### Finding a wanted minimum optical phonon frequency among crystals of space group P6_222

In this section I look among 8 crystals of space group P6_222 for one whose minimum optical phonon frequency is 82.53 cm⁻¹, to within 4.00 cm⁻¹. Each candidate was calculated in turn with PET-OMat-S, using UPET. I begin with the bulk modulus of the candidates, known from earlier calculations and given in the table below.

| candidate | bulk modulus (GPa) |
|---|---|
| CrSn2 | 72.19 |
| Mg2Pt | 77.46 |
| Mg2Pd | 65.23 |
| WSi2 | 214.38 |
| TaVSi4 | 177.84 |
| Al2Sn | 55.78 |
| MoPb2 | 92.31 |
| MoSi2 | 198.26 |

For crystals of space group P6_222, previous results indicate that the minimum optical phonon frequency is mostly higher when the bulk modulus is higher. This tells me which candidate to take next.

The search starts with MoSi2. Its minimum optical phonon frequency is 179.63 cm⁻¹.

Too high. The next choice is therefore MoPb2, with a lower bulk modulus of 92.31 GPa. Its result is 34.25 cm⁻¹.

This is too low, so I turned to a crystal with a higher bulk modulus: TaVSi4, whose bulk modulus is 177.84 GPa. It gives 84.32 cm⁻¹.

This crystal is the one sought, and three runs were enough to find it.